Search over thickness of a film with (0001) faces for a target surface energy of TaSi2 (P6_422)

The aim was to find the thickness of a film with (0001) faces at which the surface energy of TaSi2 (P6_422) reached 2.15 J/m², within 0.01 J/m². This was answered with PBE calculations in VASP 6.6.1. No runs were possible between or beyond the listed settings, which were 4.4, 6.6, 8.8 and 11 Å.

The first run, at 8.8 Å, gave 2.34 J/m².

Too high so far. One run alone could not show the direction, and a second was made at 6.6 Å, with 2.33 J/m².

The direction was right but the step too short. The next run, at 4.4 Å, gave 2.15 J/m².

With this the target was reached within the tolerance. The search took three runs in total.